## Finding a wanted net spin moment per atom within crystals of space group Cmmm

This search looked for a net spin moment per atom of 1.16 μB, within 0.08 μB, among 12 crystals of space group Cmmm. The net spin moment per atom was computed candidate by candidate with PBE in FLEUR MaX-R8.1. Values of density of states near the Fermi level for all candidates were available from earlier calculations and are tabulated below.

```
candidate  DOS within 0.2 eV of the Fermi level (states/eV per atom)
VWO4                                                             0.4
MnFe6Pt                                                          1.0
Ni3Cu                                                            1.3
Co3Rh                                                            1.3
HfVO4                                                            0.5
Fe2Ni3Pt3                                                        0.8
Fe7Pd                                                            0.9
FeCoCl2F2                                                        0.6
Fe7Co                                                            0.9
Fe7Ni                                                            1.0
Mn2AlB2                                                          0.5
Fe7Pt                                                            0.9
```

Earlier data on crystals of space group Cmmm linked a higher density of states near the Fermi level with a larger net spin moment per atom in most cases. This relation, limited to crystals of space group Cmmm, directed the search.

The first calculation, for FeCoCl2F2, returned 0.23 μB. Since the value fell short of the target, Fe7Co was chosen for its higher density of states near the Fermi level of 0.9 states/eV per atom. Its result was 2.21 μB. A straight line through the two latest results set the target near a density of states near the Fermi level of 0.7 states/eV per atom, so Fe2Ni3Pt3, at 0.8 states/eV per atom, was calculated next. It gave 1.21 μB. With this result inside the tolerance, the crystal was identified and no further candidates were examined. The search used three runs.